# Selecting from crystals of space group Cm by formation energy

Using MACE-MPA-0 in MACE 0.3.16, the formation energy is calculated for candidates from 15 crystals of space group Cm in turn until one lies within 0.1000 eV/atom of -2.2462 eV/atom. The table lists the volume per atom of each candidate, taken from earlier calculations.

```
candidate,volume per atom (Å³)
GaIn5As2N4,18.775
Al4Ga3InN8,11.653
Al5SbAs5P,23.746
Sc4AlInN6,11.230
Al3GaIn2N6,12.405
Ce2TaPO8,12.241
YSc4AlN6,11.671
HfSi2Ge4SnO16,9.954
Al8In2Sb5P5,25.688
AlGa4SbAs4,24.723
La2LuYO6,14.879
MgZn5Te6,30.715
Al4As2PN,18.814
BaSrTi2O6,12.898
Mg5MnTe4Se2,31.727
```

For crystals of space group Cm, earlier results link a larger volume per atom with a higher formation energy in most cases. Candidates are picked on that basis. The first calculation, for Al5SbAs5P, yields a formation energy of -0.3568 eV/atom. Since the value is above the target, a crystal with a smaller volume per atom is chosen next. This is YSc4AlN6 (11.671 Å³), which gives -1.7028 eV/atom. The value exceeds the target, so the search moves to a smaller volume per atom. HfSi2Ge4SnO16, at 9.954 Å³, gives -2.2072 eV/atom. This crystal meets the target, which ends the search.